Determination of the share of Se replaced by S at which ZnSe (zinc blende) reaches a specified volume per atom

This entry records the search for the share of Se replaced by S at which the volume per atom of ZnSe (zinc blende) reaches 19.298 Å³, within 0.200 Å³. Each run is a PBEsol calculation performed in VASP. Calculations are available only at the following settings: 0, 25, 50, 75 and 100 %.

The search begins at 50 %, where the result is 20.781 Å³. This is above the target. Since a single run does not show which direction to take, a second run is made at 75 %. It gives 19.999 Å³.

A straight line through the last two runs reaches the target at about 97 %. The nearest available setting is 100 %, which gives 19.229 Å³. The result is within the tolerance, so no further run is needed. In total, three runs were made.